### Finding the biaxial strain in the (001) plane at which SnSiO4 (Cmmm) reaches a set minimum direct gap

For SnSiO4 (Cmmm), the biaxial strain in the (001) plane is sought that brings the minimum direct gap to 2.41 eV, within 0.01 eV, using LDA calculations in CP2K 2026.2. No setting other than -0.5, 0, +0.5 and +1 % can be run.

At +1 %, the first run yields 2.25 eV.

Since the first run sat at the edge of the available settings and fell short of the target, the search can move in one direction only. 0 % comes next and yields 2.41 eV.

This matches the target within the tolerance. The search ends here, after two runs.